# Search among crystals that contain tungsten for a given minimum direct gap

The question is which of 12 crystals that contain tungsten reaches a minimum direct gap of 0.8 eV to within 0.1 eV. Candidates are calculated one after another with LDA in VASP 6.6.1. Structural relaxation preceded these calculations and was done with PBE+D3(BJ).

The candidates with their known mean atomic mass are as follows.

| candidate | structure | mean atomic mass (u) |
|---|---|---|
| WSeS | P6_3mc | 98.3 |
| W3MoTe3Se5 | Pm | 118.8 |
| W2Mo2SeS7 | P3m1 | 71.9 |
| W3MoS8 | Imm2 | 75.3 |
| WMoSe2S2 | Pm | 83.6 |
| WMoS4 | Pm | 68.0 |
| Cu2WSe2S2 | Fmm2 | 76.1 |
| WMoSe3S | Pmn2_1 | 91.5 |
| W4Se5S3 | Cm | 102.2 |
| WMoS4 | Cm | 68.0 |
| W3MoTe4Se4 | Pmm2 | 122.8 |
| WMo3Se3S5 | Cm | 72.4 |

Earlier results for crystals that contain tungsten show that those with a higher mean atomic mass mostly have a smaller minimum direct gap. This guides the choice of candidates.

1. The search starts with WMoS4 (Pm), which gives 1.6 eV.
2. The result exceeds the target. The next candidate therefore has a higher mean atomic mass: W3MoTe3Se5 (118.8 u), which gives 0.8 eV.

This is the crystal that was sought, and the search ends.